### Setting the lattice parameter c of TiAlBi2O6 (P4/mmm) by varying the pressure

At which pressure does the lattice parameter c of TiAlBi2O6 (P4/mmm) reach 7.694 Å, within 0.004 Å? Calculations with r2SCAN in VASP answer this. Runs can only be done at 0, 1.5, 3 and 6 GPa. Nothing in between is available.

We start at 6 GPa and obtain 7.625 Å. We know that pressure usually shortens the lattice parameters. With the value so far too low, the next setting to try is 3 GPa. It gives 7.663 Å. A straight line through the last two runs reaches the target at about 0.6 GPa. The nearest available setting is 0 GPa, which gives 7.703 Å. The results at 0 GPa and 3 GPa enclose the target. At 1.5 GPa, between them, the calculation gives 7.683 Å. No available setting meets the tolerance. The neighbours 0 GPa and 1.5 GPa bracket 7.694 Å, and of these 0 GPa comes closest at 7.703 Å. Linear interpolation puts the target near 0.7 GPa.

For reference, the runs are collected here in the order in which they were carried out.

\begin{tabular}{lr}
\hline
pressure (GPa) & c (Å) \\
\hline
6 & 7.625 \\
3 & 7.663 \\
0 & 7.703 \\
1.5 & 7.683 \\
\hline
\end{tabular}